The search varies the pressure until the band gap of Ti2CO2 (I-4m2) matches 0.572 eV within 0.020 eV, using PBEsol in VASP. Only the settings 0, 3, 6, 9 and 12 GPa are available for this search.

Starting at 0 GPa, the calculation gives 0.859 eV. The first result, from a setting at the end of the range, lies above the target. The remaining settings all lie on one side, and the search picks 3 GPa from them. This run returns 0.719 eV. By a linear estimate from the last two runs, the target lies at about 6.2 GPa. At the nearest setting, 6 GPa, the result is 0.633 eV. A straight line through the two latest results meets the target near 8.1 GPa. The closest available setting is 9 GPa, which gives 0.572 eV. This lies within the tolerance, so the search stops here.